Which of 9 crystals that contain selenium has a band gap of 0.574 eV, to within 0.090 eV? To answer this, the band gap is calculated candidate by candidate with HSE06, using VASP. Before these calculations, the crystal structures had been relaxed with PBEsol. The table below gives the known mean atomic mass of all candidates.

```json
[
  {"candidate": "Zn2CdSe2S (P3m1)", "mean atomic mass (u)": 72.20},
  {"candidate": "Sn4Te2Se3S3 (Pm)", "mean atomic mass (u)": 88.59},
  {"candidate": "BeCd5Se3S3 (P3m1)", "mean atomic mass (u)": 75.35},
  {"candidate": "Cd5Se4S (R3m)", "mean atomic mass (u)": 91.00},
  {"candidate": "Hg4Se3S (Pm-3m)", "mean atomic mass (u)": 133.92},
  {"candidate": "Pb3Te2Se (I4/mmm)", "mean atomic mass (u)": 159.30},
  {"candidate": "Ba3PbSe4 (Pm-3m)", "mean atomic mass (u)": 116.88},
  {"candidate": "BeCdTeSe (P3m1)", "mean atomic mass (u)": 82.00},
  {"candidate": "Na6SeS2 (I4/mmm)", "mean atomic mass (u)": 31.23}
]
```

In earlier results for crystals that contain selenium, those with a higher mean atomic mass have mostly shown a smaller band gap, and the selection of candidates relies on this.

The calculation for Zn2CdSe2S, the first candidate, yields 2.350 eV. Because the last result is too high, we move to Hg4Se3S, whose mean atomic mass of 133.92 u is higher. The calculation yields 0.000 eV. From the last two results on a straight line, the target lies at about 118.84 u in mean atomic mass. The run on Ba3PbSe4 (116.88 u) gives 2.119 eV. In total, three runs were carried out, and the search ends without locating the wanted crystal. From the trend in the results and the guiding rule, its mean atomic mass ought to lie between 116.88 u and 133.92 u, but the remaining candidates all fall outside this window. The nearest value found belongs to Hg4Se3S and amounts to 0.000 eV.